Goal: a work function of 4.614 eV, within 0.040 eV, among 11 films that contain copper. Candidates are run singly with PBE in Quantum ESPRESSO.

Earlier calculations provide the following mean nearest-neighbour distances for the candidates.

```
candidate            crystal structure                     film  mean nearest-neighbour distance (Å)
Zn3Cu(0001)                   P6_3/mmc                    6.4 Å                                 2.69
FeCu3(110)                      P4/mmm                    5.4 Å                                 2.51
CoNi2Cu3(110)                     Pmmm                    4.1 Å                                 2.44
CuRh(11-20)                    WC type                    5.3 Å                                 2.55
CuAgS2(010)                     P2_1/c                    7.2 Å                                 2.27
Cu3Au3Pb2Sb4(10-10)                  –  11 Å, Pb at the surface                                 2.70
MnCu(11-20)                       R-3m                    5.1 Å                                 2.51
LaCu2Ge2(100)                   I4/mmm                    4.2 Å                                 2.56
Al5Ni2Cu3(110)                  P4/mmm                    6.2 Å                                 2.51
Fe2CuAuP2(001)                       –    8 Å, P at the surface                                 2.70
Al2Cu(101)                      I4/mcm                    9.5 Å                                 2.52
```

Earlier results for films that contain copper show that those with a larger mean nearest-neighbour distance mostly have a smaller work function. This guides the choice of the next candidate.

LaCu2Ge2(100) is calculated first and gives 3.920 eV. CuAgS2(010) follows, chosen for its smaller mean nearest-neighbour distance of 2.27 Å. Result: 5.215 eV. A straight-line estimate gives a mean nearest-neighbour distance of about 2.40 Å. Of the remaining candidates, CoNi2Cu3(110) at 2.44 Å is nearest. Result: 4.893 eV. Linear estimate: mean nearest-neighbour distance near 2.59 Å. The nearest remaining candidate, CuRh(11-20) at 2.55 Å, gives 4.580 eV. This is close enough to 4.614 eV. The crystal sought has been found after four runs.